Protocol: setting the in-plane stress of MgSnO3 (R3m) through the biaxial strain in the (0001) plane

The question here is which biaxial strain in the (0001) plane gives MgSnO3 (R3m) an in-plane stress of -3.4 GPa, to within 0.7 GPa. Calculations with rev-vdW-DF2, run in VASP 6.6.1, are used to answer it. Within this protocol, a run can be made at each of -2, -1, +1 and +2 %, and at no setting outside this list.

At +1 %, the starting point, the calculation gives 3.4 GPa. The value so far is too high. Since more stretching needs more tensile stress, the next run moves to -2 %, which gives -7.8 GPa. A straight line through the last two runs reaches the target at about -0.8 %. The nearest available setting is -1 %, which gives -3.7 GPa. The result lies close enough to the target of -3.4 GPa, and the search stops after three runs.

Each run mentioned above appears once in the table below, in the order of execution.

| strain (%) | in-plane stress (GPa) |
|---|---|
| 1 | 3.4 |
| -2 | -7.8 |
| -1 | -3.7 |